## Screening films with (110) faces by ionisation energy

We search 10 films with (110) faces for an ionisation energy of 3.728 eV, with a tolerance of 0.030 eV, calculating one candidate at a time with PBE+D3(BJ) in GPAW 26.7.0. The crystal structures had been relaxed with PBEsol before these calculations were carried out.

Earlier calculations have already provided the band gap for all the candidates, which are listed here.

```
candidate,crystal structure,film,band gap (eV)
InP(110),zinc blende,12.5 Å,1.1
MgSiN2(110),I-42d,9.8 Å,2.7
K2SiF6(110),Fm-3m,11.5 Å,6.9
CsCl(110),CsCl type,23.0 Å,4.5
AlP(110),zinc blende,13.6 Å,1.0
GaP(110),zinc blende,3.9 Å,1.9
GaCuSe2(110),I-42d,7.9 Å,1.2
ZnSe(110),–,"12 Å, Se at the surface",1.8
Mg2Si(110),antifluorite,4.5 Å,0.5
NaI(110),rock salt,4.5 Å,3.5
```

Earlier results for films with (110) faces show that those with a larger band gap mostly have a higher ionisation energy, and we use this to guide the choice.

The search begins with GaCuSe2(110), for which the result is 5.109 eV. This is too high, so the next candidate should have a smaller band gap: Mg2Si(110), with 0.5 eV. It gives 3.739 eV. This is the crystal we were looking for, so the search stops here.